### Crystals that contain lead with a prescribed elastic constant C12

Which of 11 crystals that contain lead has an elastic constant C12 of 110.0 GPa, within 3.0 GPa? Candidates are calculated one after another with GFN1-xTB in tblite.

The table lists the mean nearest-neighbour distance for each candidate, known from earlier calculations.

| candidate | structure | mean nearest-neighbour distance (Å) |
|---|---|---|
| Si4Ge2PbC3 | I-4m2 | 2.1049 |
| Ge15Pb | P3m1 | 2.5210 |
| Si4GePbN8 | F-43m | 1.9420 |
| ZnPb4Se5 | I4/mmm | 2.9048 |
| Si4GePbN8 | I-4 | 1.7899 |
| Si4GePbN8 | R3m | 1.9024 |
| ZnPb6Se7 | R-3m | 2.9236 |
| Ge5Sn4Pb | R3m | 2.5959 |
| Si3PbC4 | P3m1 | 1.9476 |
| Si3Ge3PbC | P3m1 | 2.2848 |
| Si4Ge5Pb | I-4m2 | 2.4989 |

For crystals that contain lead, earlier results show that the elastic constant C12 is mostly lower where the mean nearest-neighbour distance is larger. This rule guides which candidate comes next.

A first calculation, for Ge5Sn4Pb, yields 45.0 GPa.

The value is below the target. A candidate with a smaller mean nearest-neighbour distance, Si4GePbN8 (I-4) at 1.7899 Å, gives 128.5 GPa.

Joining the two latest results by a straight line points to a mean nearest-neighbour distance of roughly 1.9685 Å. Si3PbC4, with 1.9476 Å, is nearest among those left and yields 108.9 GPa.

Here the crystal that was looked for is found, and no further candidates are needed.